The aim is to find, among 12 crystals that contain gallium, one with a maximum zone-centre phonon frequency without LO shift of 673.1 cm⁻¹ to within 20.0 cm⁻¹. Candidates are calculated one after another using PBEsol in VASP.

The following table lists the bulk modulus of each candidate, known from earlier calculations.

| candidate | structure | bulk modulus (GPa) |
|---|---|---|
| GaAuHg2Te4 | I-4 | 48 |
| GaIn2AsP2 | Imm2 | 68 |
| TaGaCu2 | Heusler | 176 |
| Sc2AlGaS6 | R3 | 86 |
| AlGa2InSb4 | R3m | 49 |
| GaP | P4_2/mnm | 78 |
| GaB2SbAs2 | I-4m2 | 98 |
| Ga2BSb3 | P3m1 | 62 |
| LiGaO2 | P4/mmm | 180 |
| Sc2GaN3 | I4/mmm | 210 |
| GaB2PN2 | I-4m2 | 214 |
| GaAuS2 | R-3m | 80 |

For crystals that contain gallium, earlier results indicate that the maximum zone-centre phonon frequency without LO shift is mostly higher where the bulk modulus is higher. This trend guides the choice.

1. The first candidate is Sc2AlGaS6, with a calculated maximum zone-centre phonon frequency without LO shift of 355.1 cm⁻¹.
2. The value is below the target. Moving to a higher bulk modulus, the search turns to LiGaO2 (180 GPa), which gives 677.9 cm⁻¹.

Since its value falls within the tolerance, this crystal is the one sought.